The question addressed here is which of 11 crystals of space group Amm2 that contain nitrogen has a maximum zone-centre phonon frequency without LO shift of 574.57 cm⁻¹, within 3.00 cm⁻¹. The maximum zone-centre phonon frequency without LO shift is calculated for one candidate at a time with SevenNet-0 in SevenNet 0.13.0.

Earlier calculations provide the bulk modulus of each candidate, as listed in the following table.

| candidate | bulk modulus (GPa) |
|---|---|
| Al2GaBAs3N | 76 |
| Al2GaBSb3N | 54 |
| Hf5TaN6 | 298 |
| Ta2VN3 | 317 |
| TiTaNbN3 | 312 |
| Nb3Mo2C2N3 | 281 |
| Nb3Mo2CN4 | 296 |
| Ta2Nb3C2N3 | 286 |
| TiTa2N3 | 319 |
| Ta2WN3 | 332 |
| Nb4Cr4CN3 | 275 |

Prior results for crystals of space group Amm2 that contain nitrogen suggest that the maximum zone-centre phonon frequency without LO shift is mostly lower where the bulk modulus is higher, and the search makes use of this relation.

For Nb3Mo2C2N3, the first candidate, the maximum zone-centre phonon frequency without LO shift is found to be 617.73 cm⁻¹. As the result is too high, TiTa2N3 is chosen next, its bulk modulus of 319 GPa being higher. It produces 571.86 cm⁻¹. This crystal thus satisfies the condition of the search, which ends here.